Searching crystals that contain scandium for a wanted band gap

Which of 17 crystals that contain scandium has a band gap of 1.6 eV, within 0.2 eV? We calculate the band gap for one candidate at a time, with PBEsol in VASP 6.6.1. Each candidate's mean nearest-neighbour distance is known from earlier calculations and is shown below.

| candidate | mean nearest-neighbour distance (Å) |
|---|---|
| Sr3ScNbO7 (I4mm) | 2.11 |
| ScTaAl2 (Pmn2_1) | 2.64 |
| Sc3Ga4InN8 (P1) | 1.99 |
| ScNbF8 (Amm2) | 1.95 |
| Sc3Se3N (P-62m) | 2.31 |
| MgScAg2 (Heusler) | 2.88 |
| Sc2AlInN4 (P3m1) | 2.02 |
| ScPO4 (I-4) | 1.61 |
| Y2ScAl2N5 (R3m) | 2.02 |
| Y2Sc2InN5 (C2/m) | 2.28 |
| YSc2InN4 (I-4m2) | 2.24 |
| LaSc4InN6 (C2/m) | 2.20 |
| ScBiO3 (Pnma) | 2.14 |
| Sc2Al3InN6 (P-3m1) | 2.12 |
| Sc6GaN7 (Immm) | 2.21 |
| YSc2In2N5 (I4mm) | 2.26 |
| Mg2Sc3GaO8 (R-3m) | 2.02 |

Among crystals that contain scandium, a larger mean nearest-neighbour distance mostly goes with a smaller band gap, according to earlier results. This helps us choose.

Starting with Sr3ScNbO7, we get a band gap of 0.4 eV. Too low. We pick a crystal with a smaller mean nearest-neighbour distance, Sc3Ga4InN8 (1.99 Å), and get 2.1 eV. This lies above the target. A crystal with a larger mean nearest-neighbour distance comes next, namely Sc2AlInN4 (2.02 Å), and the result is 1.7 eV. So this is the crystal we wanted, found after three runs.